We want to know at which pressure the lattice parameter b of Zr3TiO8 (Amm2) comes to 6.99 Å, give or take 0.01 Å. The calculations were done with r2SCAN in VASP. I should say that runs are possible at 0, 4, 8 and 12 GPa and at nothing in between.

Starting at 8 GPa, the result was 7.02 Å. The value so far is too high. Since pressure usually shortens the lattice parameters, the next setting belongs on the side that corrects this, so I tried 12 GPa, which gives 6.99 Å. That meets the target within the tolerance, so there was no need to go further. In all, the search used two runs.